**The density of SrCl2 (fluorite) as the pressure is varied**

We want to know the pressure for which the density of SrCl2 (fluorite) comes to 3.14 g/cm³ within 0.01 g/cm³. Calculations with optB88-vdW, carried out in CP2K 2026.2, will tell us. Only 0, 0.5, 1 and 1.5 GPa are available as settings for the runs, and any answer must be chosen from among them.

A first run at 0 GPa gives a value of 3.07 g/cm³.

Our current result is too low, and we know that pressure raises the density. This tells us which side of the range to search, and the next run, with 0.5 GPa, gives 3.11 g/cm³.

Fitting a straight line through the last two runs, we expect the target at about 0.88 GPa, so the next run is at 1 GPa, the nearest possible setting. It gives 3.14 g/cm³.

The result is within the accepted tolerance, so we can stop.